Calculations with r2SCAN in VASP 6.6.1 are used to find the strain along [1-100] under uniaxial stress at which InN (wurtzite) has a volume per atom of 15.614 Å³. A deviation of up to 0.009 Å³ is accepted. Only -0.75, 0, +0.75 and +1.5 % are possible as settings for the runs.

The first setting is +0.75 %, and it gives 15.682 Å³. The current result is too high, and stretching a crystal usually gives it more volume. The search therefore continues with 0 %, which gives 15.639 Å³. A linear estimate from the last two runs points to about -0.44 %. The closest setting on offer is -0.75 %. It gives 15.595 Å³. Among the available settings, none hits the target. The results for -0.75 % and 0 % bracket 15.614 Å³, and these two settings are neighbours. The better of them is -0.75 %, with 15.595 Å³. By linear interpolation, the target would be reached at roughly -0.43 %.